Using PBEsol in the unnamed plane-wave code, we looked for the strain along [0001] under uniaxial stress at which the mean nearest-neighbour distance of LaYV2O6 (P-3m1) equals 2.0457 Å to within 0.0020 Å. Only the settings 0, +1.5, +3 and +4.5 % are available for runs, so the search is limited to these.

A first run at +1.5 % comes out at 2.0403 Å. Our current value is too low. Physics points the way here: stretching a crystal usually moves its atoms apart. Following that, we moved to +3 % and obtained 2.0501 Å. The search ends without a setting that meets the tolerance. The target of 2.0457 Å lies between the results for the neighbouring settings +1.5 % and +3 %, but neither comes close enough. The nearer of the two is +3 %, with 2.0501 Å, and a straight line between the two results reaches the target at about +2.3 %.